The question is which of 14 crystals that contain tin has a band gap of 3.213 eV, within 0.200 eV. The band gap is calculated with HSEsol in VASP 6.6.1, one candidate at a time. Each crystal structure was first relaxed with PBEsol. The present values were calculated afterwards.

Known mean atomic masses of the candidates:

```
candidate   structure  mean atomic mass (u)
Si5GeSn2         Cmm2                 56.31
Mg4SiSnO8         I-4                 26.57
Ba3SnO          Pm-3m                109.34
Mg4SiSnO8       F-43m                 26.57
EuSnN2           P3m1                 74.67
SiGeSn2Te8      P-42m                113.24
KSnPBr2         P-6m2                 69.72
Si5GeSnC5          Cm                 32.65
BaSrTiSnO6       Pmm2                 48.75
Sr2TiSnO6       Fm-3m                 43.78
BaSn2PbSe6     P4/mmm                105.58
Mg2SiSnN4          Pc                 31.43
GeSnO4         I4_1md                 42.56
Si9Ge2Sn         P31m                 43.06
```

Guide for the search: earlier results for crystals that contain tin. In these, the band gap is mostly smaller where the mean atomic mass is higher. The search starts with Si5GeSn2. The calculated band gap is 0.652 eV. The result falls short. The search moves to a lower mean atomic mass. The candidate is Mg4SiSnO8 (I-4), at 26.57 u. The result is 4.539 eV. By a straight line through the last two points, the target needs a mean atomic mass of about 36.72 u. Of the remaining crystals, Si5GeSnC5 is closest with 32.65 u. It yields 0.356 eV. The last result is too low. A crystal with a lower mean atomic mass is next. This is Mg2SiSnN4, with a mean atomic mass of 31.43 u. It gives 3.229 eV. The condition is fulfilled by this crystal. No further candidates are examined.